The aim is to find, among 8 crystals of four elements, a crystal whose formation energy is -1.32 eV/atom within 0.06 eV/atom. Each candidate is calculated in turn with PBE in CP2K. From earlier calculations, the mean nearest-neighbour distance of every candidate is already known.

| candidate | mean nearest-neighbour distance (Å) |
|---|---|
| ZrHfMo4N6 (P-3m1) | 2.208 |
| AlGaFePd (P4mm) | 2.534 |
| TaVCN (R3m) | 2.110 |
| BaHfFe2Si2 (P4mm) | 2.530 |
| ZrV2SnH2 (Pmm2) | 2.044 |
| TiZn2GeO6 (R3) | 1.915 |
| NbIrW2O8 (Cmmm) | 1.986 |
| Ti2VCN2 (C2) | 2.066 |

Earlier results for crystals of four elements link mean nearest-neighbour distance and formation energy: where the mean nearest-neighbour distance is larger, the formation energy is mostly higher. This rule guides the search. The first calculation, for BaHfFe2Si2, gives -0.32 eV/atom. Too high, so the search moves to a smaller mean nearest-neighbour distance. ZrHfMo4N6, at 2.208 Å, gives -0.70 eV/atom. Since the value is too high, NbIrW2O8 follows, with its smaller mean nearest-neighbour distance of 1.986 Å. The result is -1.82 eV/atom. Linear estimate from the last two results: a mean nearest-neighbour distance of about 2.085 Å. The closest remaining candidate is Ti2VCN2, at 2.066 Å, giving -1.33 eV/atom. It is therefore the crystal that was sought, and no further candidates need checking.